### Search of crystals that contain gallium for a given transverse speed of sound

This search looks for a crystal among 13 crystals that contain gallium whose transverse speed of sound comes to 4.89 km/s, to within 0.09 km/s. Each is calculated in turn with PBEsol in VASP. Mean atomic mass, already available, per candidate:

```
candidate          mean atomic mass (u)
Li3Al2GaO6 (C2/m)                 20.04
Ga3As2PO12 (C2)                   32.33
Ga2S3 (R-3c)                      47.13
GaRh (P2_13)                      86.32
GaRu2P (P2_1)                     75.71
GaIn2As3 (I-4m2)                  87.35
YScGaN3 (P3m1)                    40.93
GaB2SbP2 (P3m1)                   45.84
Y2ScGaN4 (C2/m)                   43.56
AlGa4N5 (I-4)                     37.59
GaIn5As3P3 (P3m1)                 80.13
Sc2GaN3 (P-3m1)                   33.61
LuGaIn2 (P4/mmm)                 118.58
```

Guide for the selection: in earlier results for crystals that contain gallium, mean atomic masses and transverse speeds of sound mostly move in opposite directions.

Run 1, GaRh: 2.69 km/s.

The result is below target, so Li3Al2GaO6, with a lower mean atomic mass of 20.04 u, is next. It gives 4.95 km/s.

This crystal meets the target within tolerance. The search stops here.